Minimum direct gap of ScGa2InO6 (P-3m1) as a function of biaxial strain in the (0001) plane

We want the biaxial strain in the (0001) plane at which ScGa2InO6 (P-3m1) has a minimum direct gap of 2.403 eV, with a tolerance of 0.009 eV. Each run is a PBEsol calculation in ABINIT. Runs can be done at -2, -1, 0, +1 and +2 %, and at no other setting.

The first setting tried is 0 %, which gives 2.297 eV. This is too low. One run does not show which direction to go, so a second run is made at +2 %. It gives 2.220 eV.

The linear estimate from the last two runs is about −2.8 %. At −2 %, the nearest available setting, the result is 2.403 eV. No further runs are needed, because this value is within the tolerance. In total, the search took three runs.